## Which of the crystals of three elements has the wanted transverse speed of sound

Among 14 crystals of three elements, which one has a transverse speed of sound of 2.548 km/s, within 0.100 km/s? Calculations with r2SCAN in VASP 6.6.1 check one candidate at a time. Each candidate has a known volume per atom from earlier calculations. See the table.

```
candidate     structure  volume per atom (Å³)
CdPbAs2           I-42d                 30.04
In2AsP            P-4m2                 27.08
Cd3SeS2           P-3m1                 21.22
Cd3PbTe4          P-43m                 38.37
Ca3GeN            Pm-3m                 22.15
ThBrN            P4/nmm                 22.33
SnNF       half-Heusler                 11.72
Zr2PC            P4/mmm                 15.89
VPdPt              Pmmm                 14.29
InAlSb2             R3m                 32.27
RuAsP            Pmn2_1                 15.69
Al4AsP3              Pm                 21.06
SrCdO2           P4/mmm                 15.19
Cs2PtCl6          Fm-3m                 30.50
```

Earlier results for crystals of three elements help here. In these, the transverse speed of sound is mostly lower when the volume per atom is larger.

First candidate: VPdPt. Result: 2.706 km/s. Too high. Next is SrCdO2, whose volume per atom is larger (15.19 Å³). The result is 3.090 km/s. The rule of thumb did not hold for SrCdO2. Its result moved away from the target. The volume per atom is not all that counts. The search goes on. With the result too high, a candidate with a larger volume per atom is selected, namely Al4AsP3 at 21.06 Å³. It yields 4.245 km/s. Al4AsP3 went the wrong way, against the rule of thumb. The volume per atom alone does not decide the result. We continue. As the result exceeds the target, we turned to a crystal with a larger volume per atom, namely Cs2PtCl6 (30.50 Å³), which yields 1.331 km/s. A straight line through the last two results puts the target at a volume per atom of about 26.56 Å³. Of those left, In2AsP comes nearest, with 27.08 Å³. It gives 2.499 km/s. This crystal matches the target. The search ends.